Strain along [0001] under uniaxial stress as a handle on the band gap of MgSiO3 (R3c)

Here's a search for the strain along [0001] under uniaxial stress at which MgSiO3 (R3c) has a band gap of 4.709 eV (tolerance 0.040 eV). All runs are PBE, done in ABINIT. Runs are limited to -3, -1.5, 0, +1.5 and +3 %, and no other settings are available.

At 0 %, the first calculation comes out at 5.132 eV. Too high. With only one point it isn't clear which way to move, so I tried +1.5 % next and got 4.923 eV.

From the last two runs, a linear estimate gives about +3.0 %. The next run is at +3 %, the closest setting available, and it gives 4.691 eV. That's within the tolerance, so the search is done.

Here are all the runs described above, in the order I ran them:

```
strain (%)  band gap (eV)
0                   5.132
1.5                 4.923
3                   4.691
```